### A search over the pressure for the maximum atomic spin moment of Hf2TiMoO8 (Pmm2)

This section determines the pressure for which Hf2TiMoO8 (Pmm2) attains a maximum atomic spin moment of 0.425 μB, to within 0.007 μB, using PBE calculations in CP2K 2026.2. The crystal structures were not relaxed with the method used for the properties but, in a preceding step, with r2SCAN. For this question, the available settings are 0, 4, 8 and 16 GPa. Runs at any setting in between cannot be made.

As a starting point, a run at 0 GPa yields 0.440 μB.

With the first run at an extreme setting and its value too high, all remaining choices lay on one side. Of these, 8 GPa was taken next. Its result was 0.405 μB.

By a linear estimate from the two most recent runs, the target lies at about 3.4 GPa. The calculation at the nearest available setting, 4 GPa, gives 0.423 μB.

The value now agrees with the target of 0.425 μB within the tolerance, and the search is complete after three runs.